Finding the thickness of a film with (010) faces that gives Ga (Cmce) a prescribed work function

The question to be answered is at which thickness of a film with (010) faces the work function of Ga (Cmce) reaches 4.26 eV, within 0.02 eV. It is answered by calculations with PBE in VASP. The settings at which a calculation may be performed are restricted to 3.9, 7.7, 11.6 and 15.5 Å.

The first run, at 15.5 Å, gives 4.51 eV. The first run was made at the extreme setting, and the value obtained is too high. Only settings on one side remain, so 7.7 Å is taken next. It gives 4.27 eV. This is within the tolerance, and the search is ended.